Question: at which pressure does the lattice parameter b of ZnCdW2O8 (P2) reach 5.75 Å, within 0.01 Å? Calculations with PBEsol in SIESTA 5.4.2 answer it. Runs can be made only at 0, 5, 10 and 20 GPa. Settings in between cannot be run.

The search begins at 10 GPa, with a result of 5.67 Å.

Because pressure usually shortens the lattice parameters and the current value is too low, the next setting to try is 0 GPa. This yields 5.83 Å.

By a linear estimate the target lies near 5.0 GPa. The nearest setting available is 5 GPa. Result: 5.75 Å.

This lies within the tolerance. The search ends.